At which thickness of a film with (100) faces does GeO2 (rutile) reach a minimum direct gap of 2.685 eV, within 0.020 eV? This is answered with rSCAN calculations in VASP. The crystal structures had been relaxed beforehand with a different method, PBEsol. Only the settings 6.6, 8.9, 11.1 and 13.3 Å are available for calculation.

Run 1 is at 13.3 Å and gives 2.595 eV.
At the starting setting, which lies at one end of the range, the value came out too low. All remaining candidates lie on one side of this setting. Of these, 8.9 Å was run next. Its result is 2.809 eV.
The target is bracketed by the runs at 8.9 Å and 13.3 Å. The run at 11.1 Å yields 2.688 eV.
This result matches the target of 2.685 eV within the tolerance. The search ends here, after three runs.